We searched for the strain along [1-100] under uniaxial stress that gave TiSiC2 (P6_3mc) an effective hole mass of 0.53 mₑ, within 0.01 mₑ. The calculations used PW91 in Quantum ESPRESSO. The geometries came from an earlier relaxation with PBE. We could run the calculations at -4.5, -3, -1.5 and 0 % and at no other settings.

We started at 0 %. The result was 0.59 mₑ. The first run sat at the edge of the available settings, and its value came out too high. That left one side to search. -1.5 % came next and gave 0.53 mₑ. That met the tolerance. The search was over after two runs.